Target: a density of 6.801 g/cm³ ± 0.020 g/cm³ for V (bcc). Parameter varied: pressure. Method: PBEsol, Quantum ESPRESSO. Calculations can be carried out at the following settings only: 0, 2.5, 5, 7.5 and 10 GPa.

At 7.5 GPa the first result is 6.766 g/cm³.

At this stage the result is too low, and pressure raises the density. Setting 10 GPa is therefore run next. It gives 6.841 g/cm³. The search ends without a match. Settings 7.5 GPa and 10 GPa are adjacent, and their results bracket the target of 6.801 g/cm³, yet both fall outside the tolerance. The closest is 7.5 GPa, giving 6.766 g/cm³. Linear interpolation between them places the target at about 8.7 GPa.